This section follows a search among 14 films that contain aluminium for an ionisation energy of 8.661 eV, within 0.040 eV, in which the candidates are calculated one at a time with HSEsol in VASP. It should be said that the structures were not relaxed in these calculations but had been relaxed beforehand with PBE. The table below gives the band gap of every candidate, taken from earlier calculations.

| candidate | crystal structure | film | band gap (eV) |
|---|---|---|---|
| Al3InSb2P2(010) | Cm | 6.3 Å | 0.9 |
| AlIn2As3(11-20) | P3m1 | 8.5 Å | 1.7 |
| Al2InP2N(11-20) | P3m1 | 7.5 Å | 1.9 |
| Al5AsP4(11-20) | R3m | 7.9 Å | 2.0 |
| AlGaPN(11-20) | R3m | 5.3 Å | 1.6 |
| AlCuS2(110) | I-42d | 7.6 Å | 2.9 |
| Al2O3(10-11) | R-3c | 7.9 Å | 5.3 |
| Al2InP3(11-20) | P3m1 | 6.0 Å | 1.3 |
| AlB2N3(100) | Imm2 | 5.5 Å | 3.9 |
| AlP(110) | zinc blende | 7.8 Å | 2.1 |
| Al5As3P2(11-20) | R3m | 8.0 Å | 1.9 |
| Al2PN(11-20) | P3m1 | 7.0 Å | 2.3 |
| GaAlAs2(11-20) | R3m | 10.2 Å | 1.4 |
| Al2AsP(11-20) | P3m1 | 9.9 Å | 2.3 |

Earlier results for films that contain aluminium show that those with a larger band gap mostly have a higher ionisation energy as well, and this guides the choice among the candidates. The first candidate is Al2AsP(11-20), whose ionisation energy comes out as 6.058 eV. To raise the result, a crystal with a larger band gap is chosen, namely Al2O3(10-11) at 5.3 eV, and it yields 8.658 eV. The value lies within the tolerance, so this is the crystal the search was meant to find.